### A target shear modulus among crystals of two elements

For 9 crystals of two elements, the question is which one has a shear modulus of 74.78 GPa, give or take 1.00 GPa. The shear modulus of each candidate is calculated in turn with MEAM in LAMMPS 22 Jul 2025. Each candidate's volume per atom comes from earlier calculations and is shown in the following table.

| candidate | structure | volume per atom (Å³) |
|---|---|---|
| Ni7Pd | P2/m | 11.54 |
| CoCu3 | Cmcm | 11.76 |
| CoNi4 | C2/m | 10.97 |
| Pd8Mo | I4/mmm | 14.75 |
| CoNi7 | Fm-3m | 10.95 |
| Ni3Pd | Pmmm | 12.05 |
| Ni5Pd3 | I4/mmm | 12.65 |
| Mg5Al3 | Amm2 | 20.68 |
| Co7Pt | Fm-3m | 12.09 |

Among crystals of two elements, a larger volume per atom has mostly gone with a lower shear modulus in earlier results, and the search uses this as a guide.

First in line is Ni5Pd3, with a shear modulus of 71.45 GPa. With the result too low, Ni3Pd follows, having a smaller volume per atom of 12.05 Å³. It gives 75.44 GPa. The search ends here, since this crystal meets the target of 74.78 GPa.